Selecting among lead-doped crystals by substitution energy

Using r2SCAN in VASP 6.6.1, we calculate the substitution energy of 11 lead-doped crystals one by one until a value of 1.0 eV, within 0.2 eV, is found. The change in volume per atom of each candidate is known from earlier calculations and is listed below.

| candidate | crystal structure | defect | change in volume (%) |
|---|---|---|---|
| Al2In3P5 | R3m | Pb-doped, cell of 30 atoms | 2.555 |
| AlPt3 | Cu3Au type | Pb-doped, cell of 32 atoms | 2.182 |
| GaW3 | Pm-3n | Pb-doped, cell of 32 atoms | 1.624 |
| LiTaO3 | R3c | Pb-doped, cell of 40 atoms | 5.892 |
| BaF2 | fluorite | Pb-doped, cell of 24 atoms | -1.638 |
| MgCu4Sn | F-43m | Pb-doped, cell of 24 atoms | 0.896 |
| AlGa3In4N8 | P3m1 | Pb-doped, cell of 48 atoms | 0.931 |
| Ca3Rh4Sn13 | Pm-3n | Pb-doped, cell of 40 atoms | 0.143 |
| HfTa2Nb3N6 | Amm2 | Pb-doped, cell of 24 atoms | 4.006 |
| GaBN2 | P3m1 | Pb-doped, cell of 48 atoms | 2.660 |
| AlCo | CsCl type | Pb-doped, cell of 32 atoms | 3.135 |

The choice of candidates follows a trend from earlier results for lead-doped crystals: a larger change in volume per atom mostly comes with a higher substitution energy.

1. The first candidate is Pb-doped GaW3, with a calculated substitution energy of 3.2 eV.
2. This is above the target, so a crystal with a smaller change in volume per atom is next: Pb-doped Ca3Rh4Sn13, with 0.143 %. It gives -0.1 eV.
3. From the last two results, a linear estimate suggests a change in volume per atom of about 0.637 %. Among the remaining crystals, Pb-doped MgCu4Sn (0.896 %) is closest, and its value is 0.6 eV.
4. Linear estimation from the last two results points to a change in volume per atom of about 1.326 %. We take Pb-doped AlGa3In4N8, whose change in volume per atom of 0.931 % is the closest available, and obtain 2.4 eV.

The results indicate that the wanted crystal should have a change in volume per atom between 0.896 % and 0.931 %, in line with the rule used to select candidates. None of the candidates not yet computed lies in this range. The closest value obtained was 0.6 eV, for Pb-doped MgCu4Sn, with 1.0 eV as the target. The search comprised four runs in total.